The task is to find the biaxial strain in the (001) plane at which GaSb (zinc blende) has a mean nearest-neighbour distance of 2.713 Å, within 0.002 Å. The calculations use PBE+SOC in VASP 6.6.1. The available settings are limited to -2, -1, 0, +1 and +2 %.

At −1 %, the first calculation gives 2.682 Å. So far the value is too low. It is known that stretching a crystal usually moves its atoms apart. This points to 0 % as the next setting. The result is 2.692 Å. The linear estimate from the last two runs is about +2.1 %. The next run uses the nearest available setting, +2 %, and gives 2.713 Å. This meets the target of 2.713 Å. The search took three runs.